We look for a crystal with a phonon-limited resistivity at 300 K of 17.11 μΩ cm, allowing 1.00 μΩ cm. There are 17 candidates, all crystals that contain tungsten. The calculations use r2SCAN in the unnamed code, one candidate at a time. The table below gives the Drude plasma energy for each candidate. The values come from earlier calculations.

```
candidate  structure  Drude plasma energy (eV)
Nb2W          I4/mmm                       7.5
TiW3          P4/mmm                       7.0
NbW2CN2         P3m1                       4.3
W2P3           P-6m2                       3.1
IrW           P4/mmm                       7.4
PtWGe2       Heusler                       5.1
Zr3WSi2         Fmm2                       3.7
PtIrWMo         Pmmm                       6.2
TaNbW2       Heusler                       8.0
TiTaRuW        F-43m                       5.3
VWN2           P-6m2                       5.4
W2Mo           P-3m1                       7.8
Ti3Zn2W       P4/mmm                       3.4
WMo3            Immm                       8.0
TaW2C3         P-6m2                       4.1
TaW2CN2           Cm                       4.5
TaWMoN3           R3                       6.1
```

Earlier results for crystals that contain tungsten help here. In these, the phonon-limited resistivity at 300 K is mostly lower when the Drude plasma energy is higher. Start with IrW. The result is 7.68 μΩ cm. Below the target. The next candidate, PtIrWMo, has a lower Drude plasma energy of 6.2 eV. It gives 14.09 μΩ cm. A straight line through the last two results puts the target at a Drude plasma energy of about 5.6 eV. Of those left, VWN2 comes nearest, with 5.4 eV. It gives 16.52 μΩ cm. This is the crystal we were looking for.